### Finding a crystal with a given band gap among crystals of space group Imm2 that contain nitrogen

Here the question is which of 11 crystals of space group Imm2 that contain nitrogen reaches a band gap of 0.509 eV, give or take 0.040 eV. The band gap is computed for one candidate at a time, with WC in FLEUR. All calculations start from structures previously relaxed with PBEsol. For all candidates, the mean atomic mass is known in advance:

\begin{tabular}{lr}
\hline
candidate & mean atomic mass (u) \\
\hline
AlIn2N3 & 49.77 \\
Ta5MoC3N3 & 89.90 \\
YScGaN3 & 40.93 \\
HfTiWN3 & 75.37 \\
ScGaInN3 & 45.25 \\
ZrHfNbN3 & 67.44 \\
Ti2Mo2CN3 & 42.71 \\
YScAlN3 & 33.81 \\
YScInN3 & 48.45 \\
TaNbN2 & 75.47 \\
Al2GaP2N & 33.27 \\
\hline
\end{tabular}

The choice is guided by earlier results for crystals of space group Imm2 that contain nitrogen, in which a higher mean atomic mass mostly goes with a smaller band gap. Starting with Ti2Mo2CN3, we obtain 0.000 eV. Because the last result is too low, the next choice is Al2GaP2N, a crystal with a lower mean atomic mass (33.27 u). It gives 0.773 eV. From a straight line through the two most recent results, the target corresponds to a mean atomic mass of about 36.49 u. The closest remaining crystal is YScAlN3 (33.81 u), with a result of 0.490 eV. This matches the target of 0.509 eV within the tolerance, so this crystal is the one we were looking for, found after three runs.